The density of AlGa3P4 (Amm2) should come to 3.860 g/cm³, within 0.010 g/cm³. The pressure that achieves this is sought with rSCAN in GPAW. The available settings are 0, 1.5, 3, 4.5 and 6 GPa, and nothing in between can be run.

Starting at 0 GPa yields 3.641 g/cm³. Because pressure raises the density, a value that is too low calls for a move toward 1.5 GPa. There the result is 3.698 g/cm³.

The last two results, joined by a straight line, point to about 5.8 GPa. At 6 GPa, the closest setting, the value is 3.857 g/cm³. That is within the tolerance of the target, so the search ends.